### Finding the strain along [010] under uniaxial stress that gives TiO2 (C2/m) a set mean nearest-neighbour distance

PBE calculations in Quantum ESPRESSO 7.5 are used to find the strain along [010] under uniaxial stress at which TiO2 (C2/m) has a mean nearest-neighbour distance of 1.8662 Å, to within 0.0010 Å. The available settings are 0, +1.2, +2.4 and +3.6 %, and no runs can be made at other values.

Starting at +2.4 %, the result is 1.8745 Å.
The last result is too high, and stretching a crystal usually moves its atoms apart. The next run therefore uses +1.2 % and gives 1.8686 Å.
Continuing in the same direction to 0 % gives 1.8625 Å.
The target of 1.8662 Å falls between the results of two adjacent settings, 0 % and +1.2 %. Both miss the tolerance, so the search stops without a match. The best available is +1.2 % at 1.8686 Å. A linear estimate places the target at about +0.7 %.